A screen of films that contain tin by electron affinity

Which of 12 films that contain tin has an electron affinity of 2.02 eV, within 0.10 eV? The electron affinity was calculated for one candidate at a time with r2SCAN+rVV10 in VASP 6.6.1. The geometries were taken from an earlier relaxation performed with PBEsol. Earlier calculations provide the band gap for every candidate, as given in the following table.

```json
[
  {"candidate": "Ge3Sn(11-20)", "crystal structure": "R3m", "film": "8.3 Å, H-capped", "band gap (eV)": 1.029},
  {"candidate": "BaSnS2(010)", "crystal structure": "–", "film": "12 Å, Ba at the surface", "band gap (eV)": 2.107},
  {"candidate": "SnPbTeS(11-20)", "crystal structure": "R3m", "film": "6.5 Å", "band gap (eV)": 0.441},
  {"candidate": "BaSrSn2S4(010)", "crystal structure": "–", "film": "12 Å, Sr at the surface", "band gap (eV)": 2.046},
  {"candidate": "Cu2SnS3(010)", "crystal structure": "Cc", "film": "17.2 Å", "band gap (eV)": 0.200},
  {"candidate": "SnC(11-20)", "crystal structure": "wurtzite", "film": "7.1 Å, H-capped", "band gap (eV)": 2.885},
  {"candidate": "Sn2PbS3(11-20)", "crystal structure": "P-3m1", "film": "8.2 Å", "band gap (eV)": 1.075},
  {"candidate": "PbSnS2(100)", "crystal structure": "C2/m", "film": "20.6 Å", "band gap (eV)": 0.601},
  {"candidate": "Ge2SnSe2S(11-20)", "crystal structure": "P3m1", "film": "4.0 Å", "band gap (eV)": 1.294},
  {"candidate": "SnSe2(110)", "crystal structure": "I-42d", "film": "8.2 Å", "band gap (eV)": 1.444},
  {"candidate": "MgTi2SnO6(0001)", "crystal structure": "–", "film": "9 Å, Sn at the surface", "band gap (eV)": 3.175},
  {"candidate": "Ge4SnTe5(010)", "crystal structure": "Cm", "film": "8.4 Å", "band gap (eV)": 0.631}
]
```

For films that contain tin, earlier results indicate that the electron affinity is mostly smaller where the band gap is larger. The choice of candidates follows this tendency.

A first calculation on Ge3Sn(11-20) yields 3.58 eV. To lower the result, a candidate with a larger band gap is needed. SnC(11-20), at 2.885 eV, gives 2.07 eV. This crystal meets the target within the tolerance and is the one sought.